For GaIn4Sb5 (Imm2), the share of Sb replaced by As that gives a density of 5.635 g/cm³, within 0.009 g/cm³, is sought with PBEsol calculations in GPAW. Only the settings 0, 40, 60, 80 and 100 % are available for runs.

A first calculation at 100 % yields 5.556 g/cm³. The first run used the extreme setting and gave a value that is too low, so only settings on one side remain. The next is 80 %, which gives 5.609 g/cm³. The step helped but fell short. A run further on, at 60 %, yields 5.654 g/cm³. No available setting hits 5.635 g/cm³. The results for the neighbours 60 % and 80 % bracket it without either falling within tolerance. The best is 60 % at 5.654 g/cm³. Linear interpolation estimates about 68 %.